At which share of Hf replaced by Zr does the lattice parameter a of HfSe2 (CdI2 type) come to 3.7227 Å, within 0.0009 Å? This was determined from MACE-MPA-0+D3(BJ) calculations in MACE 0.3.16. Apart from 0, 25, 50, 75 and 100 %, no settings are accessible to the runs.

A first calculation was made at 100 %, giving 3.7288 Å. 50 % was taken next, giving 3.7207 Å. This follows because the first run, made at an extreme setting, was too high, so only settings on one side were left. The target is bracketed by 50 % and 100 %. At 75 %, which lies between them, 3.7250 Å is obtained. The closest result is 3.7207 Å, obtained with 50 %, and it is still outside the tolerance. The target of 3.7227 Å lies between the results for 50 % and 75 %, which are neighbouring settings, so no further setting can be tried. Linear interpolation gives about 62 % as the point where the target would be reached.

A summary of all runs, in the order of execution, is given here.

\begin{tabular}{lr}
\hline
share replaced (\%) & a (Å) \\
\hline
100 & 3.7288 \\
50 & 3.7207 \\
75 & 3.7250 \\
\hline
\end{tabular}